Dependence of the volume per atom of LaCo2SiGe (I4mm) on biaxial strain in the (110) plane

At what biaxial strain in the (110) plane does LaCo2SiGe (I4mm) have a volume per atom of 16.30 Å³, within 0.02 Å³? Calculations with MACE-MPA-0 in MACE answer this. Of all possible settings, only -2.25, -1.5, -0.75 and 0 % are covered by calculations.

A first calculation at 0 % returns 16.64 Å³.

So far the result is too high, and stretching a crystal usually gives it more volume. The search therefore moves to −1.5 %, which gives 16.31 Å³. Here the result is close enough to 16.30 Å³ to fall within the tolerance, which ends the search.